### Finding the pressure that gives AlGaIn2S6 (P-6m2) the wanted lattice parameter a

We seek the pressure at which AlGaIn2S6 (P-6m2) attains a lattice parameter a of 3.997 Å to within 0.001 Å, determining it through PBE calculations in GPAW. Only the settings 0, 0.5, 1 and 1.5 GPa are accessible to the calculations, which restricts the comparison to these points.

The search begins at 1 GPa, where the result is 3.989 Å. The result so far was too low, and since pressure usually shortens the lattice parameters, the next run used 0 GPa, which gave 4.006 Å. The last two results, joined by a straight line, point to a setting of about 0.53 GPa. The nearest one, 0.5 GPa, gives 3.998 Å. This lies within the tolerance, and the search ended there.